# Finding the pressure at which HfSnO4 (P4/mmm) reaches the wanted minimum direct gap

At what pressure does HfSnO4 (P4/mmm) reach a minimum direct gap of 2.64 eV, to within 0.01 eV? I run HSE06@PBE calculations in GPAW 26.7.0 to answer that. I relaxed the crystal structures beforehand with r2SCAN, a different method from the one behind these values. Keep in mind that the setup allows 0, 4, 8 and 12 GPa and nothing else.

My first run is at 0 GPa. It gives 2.53 eV. A value below the target came from the very first run, which used an extreme setting. Only the settings on the opposite side are left, and 4 GPa is tried next, giving 2.64 eV. This lies within the tolerance, so I stop the search.